For K3NaCrCl6 (R-3m) I look for the pressure at which the volume per atom comes to 22.0 Å³, within 0.4 Å³, using MACE-MPA-0 calculations in MACE 0.3.16. For this question I work with the settings 0, 2, 4 and 8 GPa only, because those are the ones at which a run can be done.

At 0 GPa I obtain 30.5 Å³. The value so far is too high. Since pressure lowers the volume per atom, I move to 2 GPa, which gives 27.1 Å³. The linear estimate from the last two runs is about 5.0 GPa. The nearest setting I can use is 4 GPa, and there I obtain 24.8 Å³. If the value changed linearly, the target would be reached at about 6.4 GPa. The closest available setting is 8 GPa. It gives 22.3 Å³. This is close enough to the target of 22.0 Å³, and the search ends after four runs.